## Tuning Ge2TeSe (single layer) to a set mean nearest-neighbour distance through the biaxial strain in its plane

The mean nearest-neighbour distance of Ge2TeSe (single layer) depends on the biaxial strain in its plane. Which biaxial strain in its plane gives 2.6528 Å, within 0.0004 Å? rev-vdW-DF2 calculations in VASP are used to find out. Runs are available only at 0, +1.5, +3 and +6 %.

First run: 0 %, giving 2.6536 Å. Since the first value was too high and came from an end setting, the search can only move one way. It moves to +3 %, which gives 2.6492 Å. The target lies between the results at 0 % and +3 %. So the next run is at +1.5 %, between them. It gives 2.6516 Å. Settings 0 % and +1.5 % bracket the target of 2.6528 Å. Both miss the tolerance. 0 % comes closest, with 2.6536 Å. The target would be reached at about +0.6 % on a straight line between them.